This entry records a search among 9 crystals of space group P3_221 for one with a minimum direct gap of 3.36 eV, within 0.20 eV. Candidates are calculated one after another with PBE, using VASP.

The candidates and their volume per atom, taken from earlier calculations, are shown below.

| candidate | volume per atom (Å³) |
|---|---|
| GaNO4 | 10.588 |
| AlBiO4 | 16.698 |
| AlNO4 | 10.245 |
| TiO2 | 20.161 |
| InNO4 | 10.438 |
| Te | 35.053 |
| AlAsO4 | 14.580 |
| SiO2 | 13.430 |
| AlSbO4 | 16.392 |

Earlier results for crystals of space group P3_221 show that those with a larger volume per atom mostly have a smaller minimum direct gap, which guides the choice of candidate.

AlNO4 is tried first and gives 5.44 eV. This is too high, so a crystal with a larger volume per atom is tried next: TiO2, whose volume per atom is 20.161 Å³. It gives 3.40 eV. That matches the target of 3.36 eV, and the search stops after two runs.